Using r2SCAN in VASP 6.6.1, we search for the strain along [001] under uniaxial stress that gives Mg2SiSnN4 (I-4) a minimum direct gap of 2.924 eV, within 0.006 eV. The geometries were not relaxed in this step, but earlier with PBEsol. The settings available for the runs were -2, -1, 0, +1 and +2 %, and no others.

At -2 %, the first calculation gives 3.007 eV. With the first run at an extreme setting and its value too high, every remaining setting lies on one side of it. Of these, we take 0 % next, and it gives 2.955 eV.

A linear estimate from the last two runs puts the target near +1.2 %, so we run at +1 %, the closest setting available, and get 2.927 eV. That is close enough to the target of 2.924 eV, and the search stops after three runs.